### A screen of crystals that contain oxygen by minimum direct gap

The question here is which of 17 crystals that contain oxygen reaches a minimum direct gap of 2.112 eV, give or take 0.200 eV. We calculated the minimum direct gap one candidate at a time, using PBEsol in VASP. For each candidate, the mean nearest-neighbour distance is known from previous calculations:

| candidate | mean nearest-neighbour distance (Å) |
|---|---|
| In2Au2Se3O3 (C2) | 2.18 |
| Zr2GeO6 (C222) | 1.84 |
| Ce2ZrO6 (P-3m1) | 2.24 |
| ZrSi3O8 (Fmm2) | 1.64 |
| K2CO3 (C2/c) | 1.77 |
| Hf3TiO8 (Amm2) | 2.00 |
| NbAsO5 (P4/nmm) | 1.72 |
| CaHfAl2O6 (I-42m) | 1.95 |
| LiSbSeO (R3m) | 2.47 |
| YCO (C2/m) | 1.90 |
| BaWO4 (I4_1/a) | 1.95 |
| TaGaO4 (P2/c) | 1.93 |
| KBiO2 (P4mm) | 2.32 |
| SrCrO4 (I4_1/amd) | 1.79 |
| HfTiPb2O6 (Pmm2) | 2.04 |
| SnSiO4 (Pmn2_1) | 1.86 |
| SiSn2PbO8 (I-4m2) | 1.88 |

Among crystals that contain oxygen, earlier results show that a smaller minimum direct gap is mostly found where the mean nearest-neighbour distance is larger. This guided our choice.

The first candidate is BaWO4, and its minimum direct gap comes out as 4.652 eV.

The value is above the target, so we picked KBiO2, which has a larger mean nearest-neighbour distance (2.32 Å). Its result is 1.200 eV.

A straight line through the last two results puts the target at a mean nearest-neighbour distance of about 2.22 Å. Of the candidates left, Ce2ZrO6 comes nearest (2.24 Å), and it gives 1.879 eV.

Drawing a straight line through the two latest results, we expect the target near a mean nearest-neighbour distance of 2.21 Å. The closest remaining candidate is In2Au2Se3O3 at 2.18 Å, which gives 0.612 eV.

With In2Au2Se3O3 the value moved the wrong way, even though the rule of thumb said otherwise. The mean nearest-neighbour distance alone does not settle it, so we went on. Since the result is below the target, I picked Hf3TiO8, with a smaller mean nearest-neighbour distance of 2.00 Å. Its result is 2.863 eV.

The linear estimate from the last two results is a mean nearest-neighbour distance of about 2.06 Å. We chose HfTiPb2O6, the nearest of those left at 2.04 Å, and got 2.311 eV.

This crystal fits the target of 2.112 eV, and the search ends after six runs.